Selection of a crystal with a target band gap from crystals that contain caesium

Calculations with PBE0 in PySCF 2.15.1 are used to identify which of 15 crystals that contain caesium has a band gap of 6.517 eV, within 0.200 eV. The candidates are treated one at a time. The calculations were performed on structures relaxed beforehand with PBEsol.

The following table gives the mean atomic mass of every candidate, which is known in advance.

| candidate | structure | mean atomic mass (u) |
|---|---|---|
| Cs2BrCl | Heusler | 95.3 |
| CsPbI3 | cubic perovskite | 144.2 |
| CsF | rock salt | 76.0 |
| CsCl | CsCl type | 84.2 |
| Cs3Sb | Fm-3m | 130.1 |
| Cs3RbH4 | Pm-3m | 61.0 |
| CsSnI2Cl | Pmmm | 108.2 |
| CsBr | CsCl type | 106.4 |
| CsK3Br4 | Pm-3m | 71.2 |
| CsBr | rock salt | 106.4 |
| CsH | rock salt | 67.0 |
| CsGeI3 | cubic perovskite | 117.2 |
| CsRbH2 | P4/mmm | 55.1 |
| CsSnI3 | cubic perovskite | 126.5 |
| CsCl | rock salt | 84.2 |

For crystals that contain caesium, earlier results indicate that the band gap is mostly smaller where the mean atomic mass is higher. The choice of the next candidate follows this.

The search begins with Cs2BrCl, which gives 6.965 eV.

Since the value is too high, a candidate with a higher mean atomic mass follows, namely CsBr (CsCl type) with 106.4 u. The calculation gives 6.590 eV.

This crystal is the one looked for, and no further candidates need to be examined.